Among 11 crystals that contain molybdenum, we look for a Sommerfeld coefficient of 1.33 mJ/(K²·mol of atoms). Anything within 0.05 mJ/(K²·mol of atoms) will do. The Sommerfeld coefficient comes from PBEsol+DMFT calculations in w2dynamics, done for one candidate after another. The structures used here were not relaxed with the same method. They had been relaxed with r2SCAN first. DMFT describes the paramagnet at 600 K.

From earlier calculations, we have the following values of maximum instantaneous d-shell moment.

| candidate | max. instantaneous moment of a d shell (μB) |
|---|---|
| W2Mo3N5 (P-6m2) | 1.72 |
| WMoSi2Ge2 (Cmmm) | 1.69 |
| MoB2 (P6/mmm) | 1.75 |
| Mo2AsN (Pmm2) | 1.77 |
| Ta2WMoN4 (P3m1) | 1.65 |
| GaMo2C (R3m) | 1.75 |
| MoC (WC type) | 1.70 |
| VMo4Si2Ge (I4/mcm) | 1.85 |
| Al5Mo (R-3c) | 1.73 |
| WMo3N4 (P-6m2) | 1.70 |
| Mo2C (CdI2 type) | 1.75 |

In earlier results for crystals that contain molybdenum, maximum instantaneous d-shell moment and Sommerfeld coefficient mostly rise together. So we pick candidates by their maximum instantaneous d-shell moment.

Our first calculation is for WMoSi2Ge2. It gives 0.21 mJ/(K²·mol of atoms). Since the value is too low, a crystal with a larger maximum instantaneous d-shell moment is chosen next. This is Mo2AsN, with 1.77 μB, and it gives 1.74 mJ/(K²·mol of atoms). Too high, so the next pick has a smaller maximum instantaneous d-shell moment. That is Al5Mo, at 1.73 μB, and it comes out at 0.68 mJ/(K²·mol of atoms). With the result below the target, the search moved to MoB2, whose maximum instantaneous d-shell moment is larger at 1.75 μB, and obtained 1.36 mJ/(K²·mol of atoms). That is our crystal. In total we made four runs.